Choosing the share of In replaced by Ga at which InP (zinc blende) attains a required volume per atom

For InP (zinc blende), which share of In replaced by Ga gives a volume per atom of 25.37 Å³, within 0.30 Å³? We answer this with calculations in UPET 0.3.1, using PET-MAD-S 1.6+D3(BJ). A run may be requested at 0, 25, 50, 75 and 100 %, but not at any other setting.

A first calculation at 25 % yields 23.91 Å³.

The value is too low. A single run cannot tell us in which direction to move, so we try 0 % next, which gives 25.36 Å³. That is close enough to the target to count, and the search ends here.